Searching crystals of space group R3 for a given minimum direct gap

The question is which of 9 crystals of space group R3 has a minimum direct gap of 4.2 eV, within 0.1 eV. The minimum direct gap is calculated with LDA in CP2K 2026.2, for one candidate at a time. The structures used here come from an earlier relaxation with PBE.

The mean atomic mass is already known for all candidates. It is given in the table below.

| candidate | mean atomic mass (u) |
|---|---|
| ScAl3O6 | 22.19 |
| Y2ScAlO6 | 34.57 |
| Mg5ZnSe6 | 55.06 |
| ScIn3O6 | 48.54 |
| AlFe2BiO6 | 44.36 |
| ScAlIn2O6 | 39.76 |
| ScAlGaInO6 | 35.25 |
| ScGa3O6 | 35.01 |
| ScAlBi2O6 | 58.59 |

For crystals of space group R3, a higher mean atomic mass mostly goes with a smaller minimum direct gap. The search uses this as a guide.

1. The first candidate is ScAlIn2O6. Its minimum direct gap comes out as 2.6 eV.
2. This is too low. So the next candidate should have a lower mean atomic mass. It is Y2ScAlO6, with a mean atomic mass of 34.57 u. It gives 4.5 eV.
3. A linear estimate from the last two results places the target near a mean atomic mass of 35.39 u. The closest remaining candidate is ScAlGaInO6 (35.25 u). It gives 2.8 eV.
4. This falls short of the target. The next crystal, ScGa3O6, has a lower mean atomic mass of 35.01 u. Its result is 3.0 eV.

The wanted mean atomic mass lies between 34.57 u and 35.01 u, judging by the results and the rule that guided the search. No untried candidate falls in this range. The search therefore ends here, after four runs. The closest value was 4.5 eV, for Y2ScAlO6.